A search was made for the biaxial strain in the (11-20) plane at which the density of Hf2S (P6_3/mmc) equals 11.129 g/cm³ to within 0.009 g/cm³, using PBE as implemented in VASP. Only the settings -0.5, 0, +0.5 and +1 % can be examined, as the runs are restricted to these values.

At 0 %, the initial run yields 11.063 g/cm³. It is known that stretching a crystal usually lowers its density. As the result so far was too low, the search continued with -0.5 %, yielding 11.123 g/cm³. That result falls within the tolerance, which brought the search to an end.